The task was to find the strain along [100] under uniaxial stress that brought the transverse strain of AlAuSe2 (Pmn2_1) to 0.6 %, within 0.1 %. Each run was a PBE+D3(BJ) calculation done in GPAW. We restricted ourselves to -2.4, -1.2, +1.2 and +2.4 %, because no calculations could be carried out at any other setting.

The first run, at +1.2 %, gave -0.6 %.

At this point the value was too low. We knew that a crystal that is stretched in one direction usually shrinks across it, so we chose -2.4 % as the next setting, on the side that this pointed to. It gave 1.2 %.

A straight line through the last two runs reached the target at about -1.2 %. The nearest setting available was -1.2 %, which gave 0.6 %.

This was within the tolerance, so the search stopped here.